## Searching crystals of space group P3m1 for a chosen mean nearest-neighbour distance

Our task is to find a crystal. It should have a mean nearest-neighbour distance of 2.627 Å, within 0.040 Å. The candidates are 11 crystals of space group P3m1, and we calculate them one by one with rev-vdW-DF2 in VASP. Before starting, look at the mean atomic mass. The table gives it for all candidates.

| candidate | mean atomic mass (u) |
|---|---|
| NbPtSe2S2 | 85.01 |
| WSiC2 | 58.99 |
| PtSO | 81.05 |
| Al2GaB3N6 | 20.01 |
| CdSiNCl | 47.49 |
| Zr2HfVSe8 | 86.97 |
| Ga2GeBi2Te7 | 126.94 |
| AlGa3In2Sb6 | 99.70 |
| Mo3SnTe7Se | 114.89 |
| Sn4Te6SeS | 112.62 |
| PtMoTe2Se2 | 117.36 |

The mean atomic mass is a good guide here. For crystals of space group P3m1, earlier results show that a higher mean atomic mass mostly means a larger mean nearest-neighbour distance. We choose candidates with this in mind. Let us begin with Mo3SnTe7Se. Its mean nearest-neighbour distance is 2.808 Å. This result is too high. So we pick a crystal with a lower mean atomic mass. We choose AlGa3In2Sb6, whose mean atomic mass is 99.70 u. It gives 2.711 Å. By a straight line through the last two points, the target lies near 86.55 u in mean atomic mass. Zr2HfVSe8 (86.97 u) is nearest and gives 2.646 Å. This is the crystal we were looking for. The search stops here.